The goal is the biaxial strain in the (100) plane at which NiPt2IrSi4 (Pm) has a density of 11.74 g/cm³, to within 0.04 g/cm³. Each run uses LDA in Quantum ESPRESSO. Calculations can be done for -3, -1.5, 0, +1.5 and +3 % and for no other setting.

The first setting tried is 0 %. It yields 11.41 g/cm³.

So far the result is too low. We know that stretching a crystal usually lowers its density. That points to -1.5 %, which gives 11.59 g/cm³.

The linear estimate from the last two runs is about -2.8 %. We take -3 %, the nearest available, and obtain 11.76 g/cm³.

This meets the target, 11.74 g/cm³, within the tolerance. The search took three runs.